Pressure as a means of setting the change in volume per atom of In (I4/mmm)

Using GPAW with RPBE, we determine the pressure at which the change in volume per atom of In (I4/mmm) comes to -9.4 %, allowing a tolerance of 0.3 %. Runs are limited to 1, 2, 3 and 4 GPa, and no intermediate settings are available.

Starting at 2 GPa, we obtain -5.3 %. Because this is above the target and one run cannot show the trend, a second run at 1 GPa is needed. It yields -2.9 %. Drawing a straight line through the two most recent points gives about 3.7 GPa for the target. The closest setting we can use is 4 GPa, and it yields -9.4 %. This lies within the tolerance, and the search is complete after three runs in total.